For NbN (NiAs type), the share of N replaced by C giving a lattice parameter c of 5.51 Å, within 0.01 Å, was sought. The runs used PBEsol in Quantum ESPRESSO 7.5. Runs were available for 0, 33.3, 66.7, 83.3 and 100 %, and only for these.

The run at 66.7 % came first and yielded 5.37 Å. The first value fell short of the target, and a second run at 100 % was needed to find the direction. It gave 5.30 Å. Taking a straight line through the previous two runs, the target lay at about 0 %. 0 % was the nearest setting available and gave 5.51 Å. With this the target of 5.51 Å was met within the tolerance, and the search stopped.